# Searching crystals that contain magnesium for a target maximum zone-centre phonon frequency without LO shift

The maximum zone-centre phonon frequency without LO shift of 10 crystals that contain magnesium is not yet known. One with 993.69 cm⁻¹, within 20.00 cm⁻¹, is wanted. They are calculated one at a time with MACE-MPA-0 in MACE 0.3.16.

Known beforehand is the mean atomic mass of every candidate:

| candidate | structure | mean atomic mass (u) |
|---|---|---|
| Mg2SiGeO6 | Cc | 24.5 |
| LaMgScO4 | Aem2 | 38.9 |
| Mg2ZnHg3O6 | C2/m | 67.6 |
| Mg4HgSe2S3 | R3m | 55.2 |
| MgZrBi2 | R-3m | 133.4 |
| MgCo2O3 | P3m1 | 31.7 |
| Lu3MgO | Pm-3m | 113.0 |
| Mg2SeS | P-4m2 | 39.9 |
| MgGeO3 | Cm | 29.0 |
| MgZn3Se4 | Pm | 67.0 |

Earlier results on crystals that contain magnesium give a trend. Where the mean atomic mass is higher, the maximum zone-centre phonon frequency without LO shift is mostly lower. The choice of candidate follows it. MgCo2O3 goes first and gives 529.33 cm⁻¹. The result is below the target, so a crystal with a lower mean atomic mass comes next. This is Mg2SiGeO6, with 24.5 u. Its result is 985.17 cm⁻¹. This is the crystal that was sought. The search ends.